Adjusting biaxial strain in the (100) plane to reach a target band gap in SrCu2O2 (I4_1/amd)

The aim is to find the biaxial strain in the (100) plane that brings the band gap of SrCu2O2 (I4_1/amd) to 1.55 eV, to within 0.01 eV. Each run is a calculation with PBEsol in SIESTA. The crystal structures had been relaxed with r2SCAN before these calculations. Calculations are available only at -1.5, 0, +1.5 and +3 %.

The first run, at 0 %, gives 1.77 eV. This is above the target. One run does not show which way to go, so a second run is made at -1.5 %. It gives 1.78 eV. The direction was wrong, so the search turns around to +1.5 %. It gives 1.66 eV. Drawing a straight line through the last two results puts the target near +4.2 %. The run is made at +3 %, the nearest available setting, and gives 1.55 eV. This meets the target of 1.55 eV within the tolerance, which ends the search.